### Searching crystals of space group R3m for a given effective electron mass

Which of 9 crystals of space group R3m has an effective electron mass of 0.36 mₑ, within 0.03 mₑ? To answer this, the candidates are calculated one at a time with PBEsol in Quantum ESPRESSO. The crystal structures had been relaxed with PBE before these calculations.

For each candidate, the minimum direct gap is already known from earlier calculations. The following table gives these values.

| candidate | minimum direct gap (eV) |
|---|---|
| Si9Ge5 | 0.75 |
| KClO3 | 5.16 |
| Al4SbAs3 | 0.54 |
| Al4AsP3 | 2.15 |
| Zn4CdS5 | 1.36 |
| Zn4HgS5 | 0.71 |
| KBrO3 | 3.84 |
| Zn5Te3Se2 | 0.41 |
| KIO3 | 2.51 |

The choice is guided by earlier results. For crystals of space group R3m, those with a larger minimum direct gap mostly show a larger effective electron mass. The first candidate is Zn4CdS5. Its effective electron mass comes out as 0.15 mₑ. The value is too low. So the search moves to a larger minimum direct gap. The next candidate is Al4AsP3 (2.15 eV), which gives 0.32 mₑ. By a linear estimate, the target needs a minimum direct gap of about 2.34 eV. Among the remaining crystals, KIO3 is closest (2.51 eV). It gives 0.46 mₑ. No crystal met the target. The search rule and the computed values together suggest a minimum direct gap of 2.15 eV to 2.51 eV. Every untried candidate lies outside this range. In total, three runs were made. The closest result was 0.32 mₑ, obtained for Al4AsP3.